The aim is the biaxial strain in the (10-10) plane at which GaBO3 (R-3c) has a minimum direct gap of 3.71 eV, within 0.04 eV. Runs with PBEsol in the unnamed plane-wave code are used to find it. The available settings are limited to 0, +1, +2 and +3 %.

Starting at +1 % gives a value of 3.98 eV. This is too high, and one run does not show which way to go. A second run at 0 % gives 4.16 eV.

Because the last change moved away from the target, the next run goes to +2 % and yields 3.80 eV. The change was in the right direction but too small. Going further, to +3 %, gives 3.61 eV. No available setting meets the target of 3.71 eV. The results for the neighbouring settings +2 % and +3 % bracket it, but both lie outside the tolerance. +2 % comes closest, at 3.80 eV. A straight line between the two results crosses the target near +2.5 %.